Which biaxial strain in the (11-20) plane gives Lu2ScIn9 (P-3m1) a mean nearest-neighbour distance of 3.226 Å, within 0.003 Å? Runs with PBE in VASP 6.6.1 are used to find it. Runs are available only at -2.4, -1.6, -0.8 and 0 %.

Run one is at −1.6 % and gives 3.189 Å.

The last result was too low. The next setting was chosen on the side indicated by a known effect. That effect is that stretching a crystal usually moves its atoms apart. With −0.8 %, the value is 3.208 Å.

From a straight line through the last two runs, the target lies at about −0.04 %. At 0 %, the nearest setting, the result is 3.225 Å.

No further runs are needed. The tolerance is met.